Setting the volume per atom of Ti2NbAl9 (C2/m) through the choice of biaxial strain in the (001) plane

Which biaxial strain in the (001) plane gives Ti2NbAl9 (C2/m) a volume per atom of 16.111 Å³, within 0.030 Å³? Runs with r2SCAN in VASP settle it. The available settings are 0, +1, +2 and +3 %, and no others.

The first run, at 0 %, gives 15.659 Å³.

The current result is too low. Because stretching a crystal usually gives it more volume, the step goes to +1 %. It gives 15.888 Å³.

A straight line through the last two results points to roughly +2.0 %. We take +2 %, the nearest setting available, and get 16.117 Å³.

That meets the target 16.111 Å³ within the tolerance. Search complete after three runs.